### Control of volume per atom in AgBr (rock salt) by pressure

The aim is to find the pressure at which AgBr (rock salt) has a volume per atom of 21.458 Å³, within 0.100 Å³. The volume per atom is calculated with PET-OMAD-S in UPET. Calculations are available only at 0, 2, 4, 6 and 8 GPa.

A first calculation at 0 GPa gives 22.859 Å³.

Given that pressure lowers the volume per atom and that the present value is too high, the next run uses 2 GPa. Its result is 22.035 Å³.

A straight line through the last two runs reaches the target at about 3.4 GPa. The nearest available setting is 4 GPa, which gives 21.392 Å³.

This run is within the tolerance, and the search concludes after three runs.